The task is to find the strain along [001] under uniaxial stress at which the minimum direct gap of MgGeP2 (I-42d) reaches 1.429 eV, to within 0.010 eV. Calculations with LDA in SIESTA 5.4.2 are used to answer it. The settings that can be calculated are 0, +0.8, +1.6 and +2.4 %. Values in between cannot be run.

The initial run was made at +2.4 % and gave 1.575 eV. Because the first setting was at the edge of the range and its value was too high, the remaining settings all lie in one direction. +0.8 % follows and returns 1.451 eV.

The last step went the right way but not far enough, so the next run was at 0 %. It gives 1.391 eV. No available setting is acceptable. The results for 0 % and +0.8 %, adjacent in the range, lie either side of the target of 1.429 eV but both outside tolerance. +0.8 % gives the nearer value, 1.451 eV, and linear interpolation suggests about +0.51 %.